**In3P2N (Pm): finding the share of In replaced by Al that gives a target density**

We sought the share of In replaced by Al at which the density of In3P2N (Pm) reaches 5.3 g/cm³, within 0.1 g/cm³. The density was calculated with PBEsol in Quantum ESPRESSO. Only 0, 33.3, 66.7, 83.3 and 100 % are available as settings for the runs.

At 33.3 %, the result is 4.7 g/cm³. This is too low. To find the direction, we made a second run at 66.7 %, which gives 3.7 g/cm³. The linear estimate is 13 %. The nearest setting we can use is 0 %. It gives 5.4 g/cm³. This is within the tolerance, and the search ends.